### Matching a specified minimum direct gap among crystals that contain indium

Target: minimum direct gap of 0.73 eV, tolerance 0.03 eV. Candidates: 11 crystals that contain indium. Method: PBE+D3(BJ). Program: ABINIT 10.8.3. Calculations are made one candidate at a time. For each candidate, the formation energy from earlier calculations is as follows.

```json
[
  {"candidate": "InTe", "structure": "P6_3/mmc", "formation energy (eV/atom)": -0.2619},
  {"candidate": "In8Te2Se3S3", "structure": "Pm", "formation energy (eV/atom)": -0.4550},
  {"candidate": "GaInSe2", "structure": "P-6m2", "formation energy (eV/atom)": -0.4969},
  {"candidate": "InH4NF4", "structure": "I4/mcm", "formation energy (eV/atom)": -1.5694},
  {"candidate": "Ga3InSe2S2", "structure": "P3m1", "formation energy (eV/atom)": -0.5962},
  {"candidate": "InBiTeSe2", "structure": "R3m", "formation energy (eV/atom)": -0.3532},
  {"candidate": "GaInS2", "structure": "P-6m2", "formation energy (eV/atom)": -0.6355},
  {"candidate": "InSbTeSe2", "structure": "R3m", "formation energy (eV/atom)": -0.2944},
  {"candidate": "InS", "structure": "P-6m2", "formation energy (eV/atom)": -0.5886},
  {"candidate": "InAgI4", "structure": "P2/m", "formation energy (eV/atom)": -0.6823},
  {"candidate": "In3Se2S", "structure": "Cm", "formation energy (eV/atom)": -0.5091}
]
```

Among crystals that contain indium, a higher formation energy has mostly gone with a smaller minimum direct gap in earlier results. The next candidate is chosen on this basis.

The first candidate is GaInSe2. Its minimum direct gap is 0.37 eV.

Since the value falls short of the target, the search moves to a lower formation energy. Ga3InSe2S2, at -0.5962 eV/atom, gives 0.94 eV.

Joining the last two results by a straight line gives a formation energy of about -0.5596 eV/atom for the target. The closest candidate left is InS, at -0.5886 eV/atom, which yields 0.73 eV.

This crystal is the one sought, and the search ends.